The question addressed here is which of 10 crystals that contain indium has an estimated Vickers hardness of 3.33 GPa, within 0.06 GPa. The estimated Vickers hardness is calculated for one candidate at a time with PET-OMat-S in UPET. For each candidate the bulk modulus is known from prior calculations, as set out below.

| candidate | structure | bulk modulus (GPa) |
|---|---|---|
| GaIn4As2P3 | Imm2 | 56.2 |
| Ga2In3Sb4As | Imm2 | 40.6 |
| GaIn5P6 | P3m1 | 59.8 |
| GaIn6SbAs6 | R3m | 48.0 |
| In3As2P | Imm2 | 51.0 |
| GaIn2SbP2 | Imm2 | 53.3 |
| InB2Sb2As | Imm2 | 74.6 |
| GaIn4Sb2P3 | Imm2 | 49.4 |
| Al2GaInSb4 | P-42m | 45.5 |
| In3Sb2P | Imm2 | 43.5 |

Among crystals that contain indium, previous calculations indicate that a higher bulk modulus generally accompanies a higher estimated Vickers hardness. The search is directed accordingly. The initial candidate, InB2Sb2As, gives a value of 7.16 GPa. This result is too high, so a crystal with a lower bulk modulus is taken next: Ga2In3Sb4As, whose bulk modulus is 40.6 GPa. It gives 3.26 GPa. A linear estimate based on the last two calculations gives a bulk modulus of approximately 41.2 GPa. The search continues with In3Sb2P, whose bulk modulus of 43.5 GPa is the nearest available, and obtains 3.34 GPa. The value lies within the tolerance of the target, and the crystal sought has been identified after three runs.